Choosing among crystals of space group C2/m that contain oxygen by band gap

We have 16 crystals of space group C2/m that contain oxygen. We look for one with a band gap of 1.4 eV, within 0.1 eV. Each candidate is calculated separately with PBEsol, using VASP 6.6.1. The table lists the formation energy for each candidate. These values come from earlier calculations.

<table>
<tr><th>candidate</th><th>formation energy (eV/atom)</th></tr>
<tr><td>Sc2Sn2O7</td><td>-2.468</td></tr>
<tr><td>TaAlO4</td><td>-3.030</td></tr>
<tr><td>LaAlCu2O4</td><td>-2.070</td></tr>
<tr><td>Sr4SnPbO8</td><td>-2.306</td></tr>
<tr><td>Fe2Sb2O7</td><td>-1.146</td></tr>
<tr><td>Ni2CuO3</td><td>-0.622</td></tr>
<tr><td>MgCu6O7</td><td>-0.821</td></tr>
<tr><td>HfSi2Ge4SnO16</td><td>-2.194</td></tr>
<tr><td>Li2NbBiO6</td><td>-1.931</td></tr>
<tr><td>Ru3PbO8</td><td>-1.072</td></tr>
<tr><td>LaY5Nb2O14</td><td>-3.466</td></tr>
<tr><td>Sr2WO5</td><td>-2.659</td></tr>
<tr><td>GaSbO4</td><td>-1.599</td></tr>
<tr><td>InCo2CuO4</td><td>-0.942</td></tr>
<tr><td>NbNO</td><td>-1.844</td></tr>
<tr><td>HfNb3O8</td><td>-2.842</td></tr>
</table>

What do earlier results tell us? For crystals of space group C2/m that contain oxygen, the band gap is mostly smaller when the formation energy is higher. We pick candidates with this in mind.

For MgCu6O7, the first candidate, we get 0.0 eV. The value is below the target. The next candidate should have a lower formation energy. We take GaSbO4, whose formation energy is -1.599 eV/atom. The result is 1.3 eV. This crystal is the one we were looking for.